The aim is to find which of 10 crystals of space group I4/mcm has a mean nearest-neighbour distance of 2.438 Å, within 0.020 Å. The mean nearest-neighbour distance is calculated for one candidate at a time with MACE-MPA-0 in MACE 0.3.16. For every candidate, the mean atomic mass is known beforehand, as shown below.

\begin{tabular}{lr}
\hline
candidate & mean atomic mass (u) \\
\hline
Sr5Si3 & 65.3 \\
InS & 73.4 \\
TlS & 118.2 \\
CaOsS3 & 65.3 \\
InAgS2 & 71.7 \\
Ba3AlO5 & 57.7 \\
MnSi2 & 37.0 \\
AlGaS2 & 40.2 \\
GaS & 50.9 \\
Li5VP2O9 & 17.2 \\
\hline
\end{tabular}

The choice was guided by earlier results for crystals of space group I4/mcm, among which those with a higher mean atomic mass mostly also have a larger mean nearest-neighbour distance.

InS is calculated first, with a result of 2.725 Å. The value lies above the target. The next candidate, GaS, has a lower mean atomic mass of 50.9 u and gives 2.507 Å. A linear estimate from the last two results points to a mean atomic mass of about 43.8 u. The closest remaining candidate is AlGaS2, with 40.2 u, which gives 2.462 Å. From a straight line through the last two results, the target should lie at a mean atomic mass of about 34.5 u. MnSi2, at 37.0 u, is the nearest of those left and gives 2.434 Å. This crystal is therefore the one the search was looking for.